The task was to find, among 13 crystals that contain tantalum, one whose transverse speed of sound was 3.714 km/s within 0.060 km/s. Candidates were calculated one at a time with PBEsol in the unnamed plane-wave code. The table below lists the mean nearest-neighbour distance of each candidate from earlier calculations.

```
candidate,mean nearest-neighbour distance (Å)
TaNbN2 (P-6),2.07
TiTa2CN2 (P-6m2),2.19
TaWMoP3 (P-6),2.46
TaAlCoRu (P4mm),2.59
Ti2TaGe6 (C222),2.65
Ta2RuW (P4/mmm),2.75
TaCuIr2 (P4/mmm),2.68
TaWMoC2 (R3m),2.13
KLiTa2O6 (Fm-3m),2.14
TaMoN2 (Imm2),2.17
Ta2WMoC4 (Amm2),2.19
Ta2VN3 (P-62m),1.99
TaC (WC type),2.26
```

In earlier results for crystals that contain tantalum, the transverse speed of sound was mostly lower when the mean nearest-neighbour distance was larger. The candidates were chosen with this in mind.

We started with KLiTa2O6, which gave 4.215 km/s. Too high: the next choice was TaWMoP3, whose mean nearest-neighbour distance was larger at 2.46 Å. The result was 3.688 km/s. This was the crystal the search had been looking for, found after two runs.